## Searching crystals that contain cadmium for a chosen volume per atom

Target: a volume per atom of 18.75 Å³, within 0.60 Å³. The candidates are 12 crystals that contain cadmium. We run r2SCAN calculations in VASP 6.6.1, one crystal after another. We list the mean atomic mass of each candidate, which is already known.

```
candidate               mean atomic mass (u)
Mg2ZnCdHg2Te6 (Pmn2_1)                   116
Cd4Te3Se (P3m1)                          114
Zn2Cd9HgS12 (Cm)                          72
Mg4CdS5 (R3m)                             37
Cd3HgTe4 (P3m1)                          131
ZnCdSeS (R3m)                             72
ZnCd2HgS4 (Pc)                            77
Cd4TeS3 (P-43m)                           84
CdAg2SiTe4 (Aem2)                        108
CsCdBr3 (P6_3/mmc)                        97
ScAlCd4O7 (P6_3/mmc)                      49
MgCdS2 (P4/mmm)                           50
```

The choice is guided by earlier results for crystals that contain cadmium. They show that a higher mean atomic mass mostly comes with a larger volume per atom. Candidate 1 is Cd4TeS3. It gives 27.70 Å³. The result is above the target. The next candidate should have a lower mean atomic mass. We take ScAlCd4O7, whose mean atomic mass is 49 u, and get 13.92 Å³. This is too low. So we pick a crystal with a higher mean atomic mass: Zn2Cd9HgS12, at 72 u. It gives 24.44 Å³. A straight line through the last two points hits the target near a mean atomic mass of 60 u. The best remaining match is MgCdS2, at 50 u. Its result is 19.14 Å³. This crystal meets the target of 18.75 Å³ within the tolerance. We stop here, after four runs.